This search looked for a crystal among 10 crystals that contain potassium whose band gap was 4.25 eV to within 0.07 eV. Each candidate was calculated separately with HSE06@PBE in GPAW. All structures used here had been relaxed beforehand with r2SCAN. Each candidate is listed below with its mean atomic mass, which was known before the search.

| candidate | mean atomic mass (u) |
|---|---|
| KIO3 (R3m) | 43 |
| K2BaMgP2O8 (P-3m1) | 31 |
| K3NbO8 (I-42m) | 28 |
| KSrZrNbO6 (P4_2/mmc) | 41 |
| KLiNb2O6 (R3m) | 33 |
| KSrZrNbO6 (F-43m) | 41 |
| K6Au2Si3Ge5 (Pm) | 67 |
| RbK2BiCl6 (Fm-3m) | 59 |
| KBaI3 (P4/mbm) | 111 |
| KAgBr2 (P-3m1) | 77 |

Candidates were picked using a trend seen in earlier results for crystals that contain potassium, where those with a higher mean atomic mass mostly showed a smaller band gap.

The search began with KIO3, whose band gap came out as 3.49 eV. To bring the value up toward the target, K2BaMgP2O8 was taken next for its lower mean atomic mass of 31 u. The result was 7.32 eV. Being too high, the value called for a crystal with a higher mean atomic mass. KSrZrNbO6 (P4_2/mmc), at 41 u, was chosen and gave 4.20 eV. With a result within the tolerance around the target of 4.25 eV, this crystal was taken as the match after three runs.